## Crystals that contain caesium: a search by band gap

Our task is to find, among 10 crystals that contain caesium, a crystal whose band gap is 2.7 eV, within 0.3 eV. We use r2SCAN+D3(BJ)-ATM in the unnamed code and calculate one candidate after another.

Each candidate's formation energy is known from earlier calculations, as shown in this table:

| candidate | structure | formation energy (eV/atom) |
|---|---|---|
| Cs4GeSnICl11 | Cm | −1.736 |
| Cs4GeSnI12 | R-3m | −1.246 |
| Cs2PtBr6 | Fm-3m | −1.421 |
| Cs2SiF6 | Fm-3m | −3.453 |
| Cs4GeSnI7Cl5 | P1 | −1.447 |
| Cs4GeSnCl12 | R-3m | −1.792 |
| Cs4GeSnI11Cl | Cm | −1.284 |
| Cs2SnF6 | Fm-3m | −3.021 |
| CsCd4P3 | R-3m | −0.290 |
| CsKNb2O6 | R3m | −2.673 |

For crystals that contain caesium, a higher formation energy mostly goes with a smaller band gap, as earlier results show. That helps us decide which candidate to try. First we calculate Cs4GeSnI11Cl and get a band gap of 0.1 eV. We are below the target, which points to a lower formation energy. The next candidate is Cs4GeSnCl12, with a formation energy of −1.792 eV/atom, and it gives 2.8 eV. We have found our crystal, so the search is finished.